Our target is a maximum zone-centre phonon frequency without LO shift of 1102.5 cm⁻¹ for BN (wurtzite), with a tolerance of 3.0 cm⁻¹. The setting we vary is the biaxial strain in the (10-10) plane, and each run uses PBE in VASP. Calculations are available only at the following settings: -1, 0, +1 and +2 %.

The first run, at 0 %, gives 1110.2 cm⁻¹.
The result lies above the target. A second run at +2 % is needed to find the direction, and it gives 1085.7 cm⁻¹.
Drawing a straight line through the last two results, we expect the target near +0.6 %. We run the closest available setting, +1 %, and get 1097.4 cm⁻¹.
The search ends without a setting inside the tolerance. The target of 1102.5 cm⁻¹ falls between the results of 0 % and +1 %, two neighbouring settings, but neither lands close enough. The better of them is +1 %, at 1097.4 cm⁻¹. Linear interpolation between the two results gives about +0.6 % for the target.